# Adjusting biaxial strain in the (001) plane to reach a target in-plane stress for In3SbAsP (Pm)

Using UPET with PET-OMAD-S, we determined which biaxial strain in the (001) plane brings the in-plane stress of In3SbAsP (Pm) to 0.874 GPa, allowing a deviation of 0.200 GPa. Runs are available at -2, -1, +1 and +2 % and at no other settings.

At -1 %, the calculated value is -1.073 GPa.

Given that more stretching needs more tensile stress, and that the value found so far is too low, the search continues at +2 %. The result there is 1.936 GPa.

A linear estimate based on the last two points places the target near +0.9 %. We therefore ran at +1 %, the closest setting available, and obtained 1.008 GPa.

This meets the target within the tolerance, and the search is therefore complete.

The runs discussed in this section are tabulated below in order of execution.

| strain (%) | in-plane stress (GPa) |
|---|---|
| -1 | -1.073 |
| 2 | 1.936 |
| 1 | 1.008 |